Finding the biaxial strain in the (001) plane that gives Sn6Se5S (Amm2) a chosen mean nearest-neighbour distance

Here the biaxial strain in the (001) plane serves as the setting to be tuned. The goal is a mean nearest-neighbour distance of 2.7304 Å for Sn6Se5S (Amm2), within 0.0010 Å, as calculated with rev-vdW-DF2 in VASP. The available runs cover the settings -3, -2, -1 and 0 %. No other setting can be run.

The initial setting is 0 %. It gives 2.7217 Å. The first run was made at an extreme setting. Its result was too low. This left only the settings on one side as candidates. The next choice was −1 %, which gave 2.7309 Å.

The target of 2.7304 Å is met at −1 %, where the result is 2.7309 Å. The setting for exactly 2.7304 Å, interpolated between the runs, is about −0.95 %.